**Finding the pressure at which Mo3Os (Pm-3n) reaches a target density**

The task is to find the pressure at which Mo3Os (Pm-3n) has a density of 13.27 g/cm³, to within 0.01 g/cm³. Calculations with PBEsol, performed in the unnamed plane-wave code, provide the answer. Each run must use one of the following settings: 0, 0.3, 0.7, 1.5 and 3 GPa.

A first calculation is made at 0 GPa. The result is 13.15 g/cm³. It is known that pressure raises the density. With the present value too low, the search therefore continues with 0.3 GPa, and the result is 13.16 g/cm³. From the last two runs, a linear estimate gives about 3.60 GPa. The next run is made at 3 GPa, the setting closest to it, with the result 13.27 g/cm³. The result falls within the tolerance, and the search stops after three runs.